### Finding the pressure that gives IrSi (Pnma) a specified change in volume per atom

This problem asks for the pressure that brings the change in volume per atom of IrSi (Pnma) to −2.083 %, within 0.100 %. Each run is an r2SCAN calculation in VASP 6.6.1. Runs are possible at 2.5, 5, 7.5 and 10 GPa, and at no intermediate or other setting.

At 2.5 GPa, the first calculation yields −1.094 %. The first run, at the extreme setting, gave a value that was too high, which leaves only one direction open. The run at 5 GPa comes next and yields −2.127 %. The result agrees with the target of −2.083 % within the tolerance, so the search is complete after two runs. By interpolation between the runs, a value of exactly −2.083 % corresponds to about 4.89 GPa.